Among 12 crystals of four elements, a crystal with an effective electron mass of 0.236 mₑ, within 0.040 mₑ, is sought. The candidates are calculated individually with PBEsol in VASP. The structures used here are those obtained from an earlier relaxation with PBE.

Earlier calculations provide the minimum direct gap for every candidate, as given in the following table.

```
candidate,structure,minimum direct gap (eV)
Zr2As3PS12,Pm,1.10
Al3InB2N6,P3m1,0.98
Sc2P3H3O9,P6_3/m,4.66
SrHfAl2O6,Imm2,3.95
YAlGa4N6,Cm,2.06
ScAlGa4N6,Cm,2.52
MgZnCdTe3,P3m1,0.89
CsCdIF2,Pmmm,2.13
Zn6Te2SeS3,P31m,0.56
GaInB2N4,P3m1,0.88
Y2In3BN6,Cm,0.45
SiGeN2O,P2_1,3.58
```

The selection is guided by a trend seen in earlier results for crystals of four elements: those with a larger minimum direct gap tend to have a larger effective electron mass.

1. The first result, for SiGeN2O, is 0.418 mₑ.
2. The value lies above the target. Moving to a smaller minimum direct gap, the next choice is ScAlGa4N6 (minimum direct gap: 2.52 eV), with the result 0.255 mₑ.

This is the crystal that was sought, and the search ends here.